To establish the isotropic strain that gives GeTe (R3m) a volume per atom of 25.28 Å³, within 0.20 Å³, a series of r2SCAN calculations is run in the unnamed plane-wave code. Calculations are available only at -5.25, -3.39, -1.38, -1.34 and 0 %.

The search begins at 0 %, where the result is 27.99 Å³.

So far the result is too high. It is known that a stretched lattice has more volume per atom. The search therefore moves to -1.34 %, and the result there is 26.88 Å³.

The last two results, joined by a straight line, point to about -3.272 %. The nearest available setting is used, at -3.39 %, and gives 25.24 Å³.

The result meets the target of 25.28 Å³ within the tolerance, so the search stops after three runs.